## Selection of a crystal by ionisation energy from sheets that contain bromine

To find which of 14 sheets that contain bromine reaches an ionisation energy of 7.392 eV to within 0.080 eV, candidates were calculated in turn using rev-vdW-DF2 as implemented in Quantum ESPRESSO 7.5.

The table below lists the candidates together with their band gap, taken from earlier calculations.

```
candidate,form,band gap (eV)
GePbPBr,2 layers,0.61
CdBr2,"parallel, Br over Cd",2.92
InBr,single layer,2.55
AlTlBr4,single layer,2.67
Ge2PBr,2 layers,1.18
PbBrF,2 layers,2.74
SnPbBr4,2 layers,2.14
Ge2BrN,2 layers,1.00
PbBr2,"parallel, Br over a deeper Br",2.58
WMoBr4O4,single layer,0.97
GaSBr,single layer,1.36
WBr2O2,2 layers,0.63
Cd3Br4Cl2,2 layers,3.03
InBr3,single layer,2.80
```

For sheets that contain bromine, earlier calculations indicate that the ionisation energy is mostly higher where the band gap is larger. The search made use of this. The search begins with SnPbBr4, which gives 6.632 eV. As the value is below the target, Cd3Br4Cl2 is chosen next for its larger band gap of 3.03 eV, and it gives 7.485 eV. A straight line through the last two results puts the target at a band gap of about 2.93 eV. Of the remaining candidates, CdBr2 comes closest with 2.92 eV, and it gives 7.353 eV. Its result meets the target of 7.392 eV within the tolerance, which identifies it as the crystal sought.